Which of 10 crystals of space group P6_3/mmc has a band gap of 1.810 eV, to within 0.070 eV? Candidates are calculated one after another with PBE+D4 in CP2K 2026.2. All structures used here were previously relaxed with PBEsol.

The following table lists the candidates together with their mean atomic mass, which is already known.

\begin{tabular}{lr}
\hline
candidate & mean atomic mass (u) \\
\hline
RbLiSe2 & 62.59 \\
Ag & 107.87 \\
K5AuAs2 & 67.79 \\
LiAgF2 & 38.20 \\
CsLiSe2 & 74.45 \\
NaLiSe2 & 46.97 \\
KLiSe2 & 51.00 \\
LiO & 11.47 \\
InCuO2 & 52.59 \\
CuSe & 71.26 \\
\hline
\end{tabular}

The search is guided by earlier results for crystals of space group P6_3/mmc: in these, a higher mean atomic mass is mostly accompanied by a smaller band gap. Calculated first, RbLiSe2 gives a band gap of 0.910 eV. This lies below the target. With its lower mean atomic mass of 38.20 u, LiAgF2 is calculated next and gives 1.788 eV. With this result inside the tolerance, the crystal sought has been found after two runs.